Searching crystals of space group P3m1 for a target maximum zone-centre phonon frequency without LO shift

We search 10 crystals of space group P3m1 for a maximum zone-centre phonon frequency without LO shift of 379 cm⁻¹, with a tolerance of 20 cm⁻¹. Candidates are calculated one by one using optB88-vdW in CP2K 2026.2. Earlier calculations give the bulk modulus for every candidate. These values are collected in the following table.

\begin{tabular}{lr}
\hline
candidate & bulk modulus (GPa) \\
\hline
TaVMo & 208.23 \\
BaZrS3 & 62.72 \\
NbWSe2S2 & 52.97 \\
YScAlN3 & 190.43 \\
ZrHfCN & 242.26 \\
AlInBiAs & 42.40 \\
Zn3HgSeS3 & 60.60 \\
GaIn2Sb2As & 41.29 \\
GaInAsN & 66.15 \\
AlGaBi2 & 36.51 \\
\hline
\end{tabular}

Within crystals of space group P3m1, earlier results show that the maximum zone-centre phonon frequency without LO shift is mostly higher when the bulk modulus is higher. Candidates are chosen with this in mind.

Starting with YScAlN3, we get 662 cm⁻¹. This is too high, so the next candidate has a lower bulk modulus: BaZrS3, with 62.72 GPa. It gives 370 cm⁻¹. The result matches the target of 379 cm⁻¹, so this is the crystal sought. The search ends after two runs.